The goal is to find the pressure at which the band gap of CaS (rock salt) comes to 3.93 eV, give or take 0.01 eV. The tool for this is G0W0@LDA, run in ABINIT 10.8.3. The geometries used here were relaxed in advance with PBEsol. Runs were possible at a fixed set of values, namely 0, 1, 2, 3 and 4 GPa.

The search begins at 0 GPa, which gives 4.12 eV. The first run sat at one end of the range of settings, and its result came out too high. That leaves settings on one side only. The next run, at 2 GPa, gives 4.03 eV.

A linear estimate from the last two runs puts the target near 4.2 GPa. We run at 4 GPa, the nearest setting. The result is 3.93 eV. This result is close enough to the target of 3.93 eV. The search is over after three runs.